The question is which biaxial strain in the (010) plane brings the maximum atomic spin moment of ZrTi2VN4 (P2/m) to 0.46 μB, within 0.02 μB. Each run uses PBEsol in Quantum ESPRESSO. Runs can be made at -2, -1, 0, +1 and +2 % and at no other settings.

The first run, at +2 %, gives 0.70 μB. The first run used the extreme setting and gave a value that is too high, so only settings on one side remain. The next is 0 %, which gives 0.59 μB. The last two runs, joined by a straight line, point to about −2.4 %. −2 % is the closest available and gives 0.29 μB. On a straight line through the last two points, the target lies at about −0.9 %. A run at the nearest setting, −1 %, gives 0.47 μB. That meets the target of 0.46 μB within tolerance. The search stops here, after four runs.